The target was an entropy at 298 K of 48.62 J/(K·mol of atoms), within 1.00 J/(K·mol of atoms), among 11 crystals that contain tellurium. Calculations used PET-OMAD-S in UPET 0.3.1, one candidate at a time.

Earlier calculations had already given the mean nearest-neighbour distance for every candidate. These values are shown in the table.

| candidate | structure | mean nearest-neighbour distance (Å) |
|---|---|---|
| Be2TeSe | I-42d | 2.285 |
| Sr4TeSe3 | Pm-3m | 3.156 |
| MgZnTe2 | P3m1 | 2.673 |
| BaSrTe2 | P4/mmm | 3.397 |
| Be4Te3S | P-43m | 2.266 |
| RhTe | NiAs type | 2.715 |
| Cd2TeSe | Cm | 2.692 |
| SnTe | R3m | 3.140 |
| In2HgTe4 | I-4 | 2.814 |
| Zn3BeTe4 | P-43m | 2.523 |
| ZnCdTe2 | P-4m2 | 2.687 |

Earlier data on crystals that contain tellurium linked a larger mean nearest-neighbour distance with a higher entropy at 298 K in most cases. This relation, limited to crystals that contain tellurium, directed the search. The first candidate was SnTe, with a calculated entropy at 298 K of 49.96 J/(K·mol of atoms). Above target, so the search moved to a smaller mean nearest-neighbour distance: In2HgTe4 (2.814 Å) gave 48.80 J/(K·mol of atoms). It matched 48.62 J/(K·mol of atoms) within the tolerance, which identified it as the crystal looked for. The search took two runs.